Which pressure gives BaLiF3 (cubic perovskite) a volume per atom of 11.97 Å³? A deviation of up to 0.05 Å³ is accepted. The volume per atom is calculated with rev-vdW-DF2 in Quantum ESPRESSO. The available settings are 0, 2, 4, 6 and 8 GPa. No others can be computed.

At 0 GPa, the result is 12.78 Å³. The result is too high, and pressure lowers the volume per atom. So 4 GPa is the next setting. It yields 12.19 Å³.

By a linear estimate, the target lies at about 5.5 GPa. The closest available setting is 6 GPa, and it gives 11.94 Å³. This is within the tolerance. The search ends.